Screening crystals of three elements by band gap

The search covers 14 crystals of three elements. The goal is a band gap of 1.72 eV, within 0.10 eV. Each candidate is calculated in turn with SCAN in GPAW 26.7.0. Before these calculations, all crystal structures had been relaxed with LDA.

The mean atomic mass of each candidate is listed below. These values are already known.

| candidate | structure | mean atomic mass (u) |
|---|---|---|
| HfGeO3 | cubic perovskite | 59.82 |
| PbZrO3 | cubic perovskite | 69.28 |
| ZrTaSi4 | F222 | 64.09 |
| BaZrO3 | cubic perovskite | 55.31 |
| ZrGeO3 | cubic perovskite | 42.37 |
| HfTa3Si4 | Pmma | 104.21 |
| ZrNbC | P2/m | 65.38 |
| Cd2TeSe | P3m1 | 107.85 |
| SrTiO3 | I4/mcm | 36.70 |
| TiTaSi4 | F222 | 56.86 |
| Cd3Te2Se | P3m1 | 111.90 |
| BaTiO3 | cubic perovskite | 46.64 |
| ZrTiO4 | P-4m2 | 33.85 |
| GaAlP2 | P3m1 | 39.66 |

The candidates are crystals of three elements. In earlier results for such crystals, a higher mean atomic mass mostly went with a smaller band gap. This rule guides the search.

The search starts with GaAlP2. The result is 1.83 eV. The result is above the target, so a crystal with a higher mean atomic mass comes next. This is ZrGeO3, with 42.37 u. Its result is 1.67 eV. Its value meets the target of 1.72 eV. This is the crystal that was looked for.